In this exercise we look among 13 crystals that contain aluminium for one with a band gap of 1.620 eV, within 0.050 eV. The band gap is calculated for one candidate at a time with HSE06@PBE in GPAW. The structures entering these calculations come from an earlier relaxation with PBEsol. Below you find the mean atomic mass of each candidate, taken as known before the search starts.

| candidate | structure | mean atomic mass (u) |
|---|---|---|
| Al2InAs3 | I-4m2 | 65.59 |
| Al6As5P | Cm | 47.29 |
| AlGaAg2As2I2 | C2 | 89.51 |
| Al5GaSbAs5 | Pm | 58.42 |
| Ba2Al2HgO6 | R-3m | 56.84 |
| Al3GaIn4P8 | P3m1 | 53.61 |
| Al2Ga4SbP5 | Cm | 50.79 |
| Mg2TaAlO6 | Fm-3m | 35.25 |
| AlGa2P3 | I-4m2 | 43.23 |
| Al2In2As3P | Cm | 67.42 |
| AlInS3 | C2/m | 47.60 |
| Al2GaSb3 | I-4m2 | 81.49 |
| Al6Sb3AsP2 | P31m | 55.34 |

For crystals that contain aluminium, earlier results suggest that a higher mean atomic mass mostly goes with a smaller band gap. This trend helps us decide which candidate to try next.

The first candidate is Mg2TaAlO6, and the calculation gives 3.208 eV.

Because the value is above the target, we look for a higher mean atomic mass and take Al2GaSb3 (81.49 u). Its result is 1.313 eV.

That falls short of the target, so we move to Al2In2As3P, which has a lower mean atomic mass of 67.42 u. The calculation gives 1.588 eV.

The search among the crystals is complete, since this one meets the target of 1.620 eV.